Target band gap: a search among crystals of space group P2_1/c

Search over 11 crystals of space group P2_1/c. Target band gap: 5.486 eV within 0.100 eV. Each candidate is a separate LDA calculation in VASP 6.6.1. The input structures had been relaxed with PBEsol first. Candidates and their known mean atomic mass:

\begin{tabular}{lr}
\hline
candidate & mean atomic mass (u) \\
\hline
BaCaO4 & 40 \\
LiNbO3 & 30 \\
ZrGeO4 & 38 \\
SiO2 & 20 \\
CuP2 & 42 \\
ZrHfS4 & 66 \\
PdSeS & 72 \\
ZrHfO4 & 56 \\
CsGaSe3 & 88 \\
CaMgO4 & 21 \\
LiBiO3 & 53 \\
\hline
\end{tabular}

Among crystals of space group P2_1/c, a higher mean atomic mass mostly goes with a smaller band gap. This is known from earlier results. The search uses it to pick candidates.

1. The first candidate is CuP2. Its band gap comes out as 0.771 eV.
2. The value is too low, so the search moves to a lower mean atomic mass. SiO2 has 20 u, and its result is 5.497 eV.

This is the crystal that was looked for. The search ends here.